To find the strain along [010] under uniaxial stress at which W2MoO9 (Cmmm) attains a mean nearest-neighbour distance of 1.8958 Å, within 0.0007 Å, we performed a series of PET-MAD-S 1.6 calculations with UPET. Since runs are possible only at -2, -1, 0, +1 and +2 %, the answer is restricted to these values.

The search started from +2 %, which gives a value of 1.9015 Å. It is known that stretching a crystal usually moves its atoms apart. As the current result was too high, this pointed to 0 % as the next setting, and the run there gave 1.8962 Å. The result is thus within the tolerance, and the search concluded after two runs in total.